Among crystals of space group P-62m that contain silicon, a crystal with the right elastic constant C13

Among 13 crystals of space group P-62m that contain silicon, the search looks for one whose elastic constant C13 comes to 72.3 GPa, give or take 3.0 GPa, calculating candidates one by one with PBEsol in the unnamed code.

Each candidate's mean nearest-neighbour distance has been calculated before, and those values are collected below.

| candidate | mean nearest-neighbour distance (Å) |
|---|---|
| ZrPdSi | 2.59 |
| Fe6Si2B | 2.23 |
| Ti3Nb3SiGe2 | 2.58 |
| TiPdSi | 2.50 |
| TiNiSi | 2.38 |
| Zr3Ti3SiGe2 | 2.66 |
| HfMoSi | 2.61 |
| NbPdSi | 2.50 |
| TiNbSi | 2.56 |
| YAgSi | 2.75 |
| HfIrSi | 2.55 |
| TaPdSi | 2.49 |
| HfTiSi | 2.63 |

In earlier calculations on crystals of space group P-62m that contain silicon, a larger mean nearest-neighbour distance has mostly been accompanied by a lower elastic constant C13, which gives the search a sensible direction.

The first candidate is HfTiSi, and its elastic constant C13 comes out at 111.8 GPa. The value lies above the target. A larger mean nearest-neighbour distance is needed, and YAgSi, with 2.75 Å, gives 71.8 GPa. This result is close enough to the target of 72.3 GPa, which makes this crystal the one sought.